This record asks which of 10 crystals that contain hafnium has a linear thermal expansion coefficient at 300 K of 11.3 ×10⁻⁶/K, to within 0.2 ×10⁻⁶/K. The linear thermal expansion coefficient at 300 K is calculated for one candidate at a time with PBEsol in VASP 6.6.1.

The table below lists the bulk modulus of each candidate, taken from earlier calculations.

```
candidate	structure	bulk modulus (GPa)
HfC	rock salt	255.73
Hf4C3N	Pm-3m	265.69
Hf3TaC4	Pm-3m	279.54
HfRu	CsCl type	216.56
HfW2	cubic Laves	236.79
HfAu	P4/nmm	158.83
HfSe	WC type	142.31
HfAlPd2	Heusler	174.25
Hf3TiN4	P4/mmm	286.90
HfAl3	Cu3Au type	111.00
```

The choice was guided by earlier results for crystals that contain hafnium: where the bulk modulus is higher, the linear thermal expansion coefficient at 300 K is mostly smaller.

HfAu is calculated first and gives 8.9 ×10⁻⁶/K.

The value is below the target, so HfAl3 is chosen for its lower bulk modulus of 111.00 GPa. Its result is 11.3 ×10⁻⁶/K.

This crystal is therefore the one sought, and the search ends here.